Using PBEsol in GPAW, we will search for the strain along [0001] under uniaxial stress at which the band gap of ZnO (wurtzite) comes to 0.621 eV, allowing a deviation of 0.005 eV. You cannot pick any value you like here. Runs are possible at -1.5, 0, +1.5 and +3 %, and at no other settings.

To begin, a run at -1.5 % yields 0.725 eV.
Because we started at an extreme setting and the result was too high, there is only one direction left to go. Next comes 0 %, which gives 0.694 eV.
A straight line through the last two runs reaches the target at about +3.5 %. The nearest available setting is +3 %, which gives 0.618 eV.
We are now within the tolerance, which ends the search after three runs.